Looking for the strain along the line at right angles to a shortest lattice vector under uniaxial stress that gives Al4TeSe2S (single layer) a mean nearest-neighbour distance of 2.4337 Å (within 0.0009 Å). Using PBEsol+D3 in GPAW. The available settings are 0, +1, +2 and +4 %. Nothing in between can be run.

First calculation at 0 % gives 2.4245 Å.

So far the value is too low. We know that stretching a crystal usually moves its atoms apart. That points to +2 %, which gives 2.4334 Å.

This meets the target of 2.4337 Å. Done after two runs.